I looked for the pressure at which the phonon-limited hole mobility at 300 K of ZnS (wurtzite) hits 57.6 cm²/(V s) (tolerance 2.0 cm²/(V s)), using PBEsol in Quantum ESPRESSO. For the mobility, the bands were fitted to HSE06 in VASP, and the electron–phonon couplings come from a GGA in Quantum ESPRESSO. Runs are only available at 0, 4, 8 and 16 GPa.

I started at 0 GPa and got 41.0 cm²/(V s). The value from the first run, at the edge of the available settings, is too low. That leaves one direction only, and 4 GPa gives 50.4 cm²/(V s). A straight line through the last two runs reaches the target at about 7.1 GPa. The nearest available setting is 8 GPa, which gives 58.9 cm²/(V s). That is within the tolerance, so the search stops here.

For reference, here are all the runs in the order they were made.

```
pressure (GPa)  hole mobility at 300 K (cm²/(V s))
0                                             41.0
4                                             50.4
8                                             58.9
```